Question: which of the 14 crystals that contain iridium reaches a density of 13.760 g/cm³, within 0.300 g/cm³? It is answered by calculating one candidate at a time with PBE in Quantum ESPRESSO 7.5.

For all candidates, the mean atomic mass is given below:

| candidate | mean atomic mass (u) |
|---|---|
| Nb6AuIr (Pm-3) | 118.3 |
| Mn3Al3Ir2 (P-6m2) | 78.8 |
| Al3CuIr (P3m1) | 67.3 |
| TaNbIrRu5 (Pmm2) | 121.4 |
| FePt2Ir (Heusler) | 159.6 |
| TaCo2Ir (P4/mmm) | 122.8 |
| Ni2CuIr (Pmmm) | 93.3 |
| Co2NiIr (P4/mmm) | 92.2 |
| CoIrSi2 (P2_1) | 76.8 |
| CaIrSi3 (I4mm) | 63.3 |
| IrRu2 (Immm) | 131.5 |
| Al6Co3AgIr2 (P-3m1) | 69.3 |
| MgAlIr2 (Heusler) | 108.9 |
| TiIr2RuO8 (Pmmm) | 55.1 |

Earlier results for crystals that contain iridium show that those with a higher mean atomic mass mostly have a higher density. This guides the choice of the next candidate. Starting with Al3CuIr, the result is 7.173 g/cm³. Since the value is too low, the search moves to a higher mean atomic mass. The choice is TaCo2Ir (122.8 u), which gives 15.543 g/cm³. From the last two results, a linear estimate points to a mean atomic mass of about 111.0 u. Of the remaining crystals, MgAlIr2, at 108.9 u, is nearest. It gives 12.733 g/cm³. Drawing a straight line through the last two results gives a mean atomic mass of about 114.0 u for the target. Next, then, is Nb6AuIr (118.3 u), with 11.189 g/cm³. Against the rule of thumb, Nb6AuIr moved the value away from the target. The mean atomic mass alone does not decide, and the search goes on. Since the value is too low, the search moves to a higher mean atomic mass. The choice is TaNbIrRu5 (121.4 u), which gives 13.623 g/cm³. This is the crystal that was looked for, so the search ends here.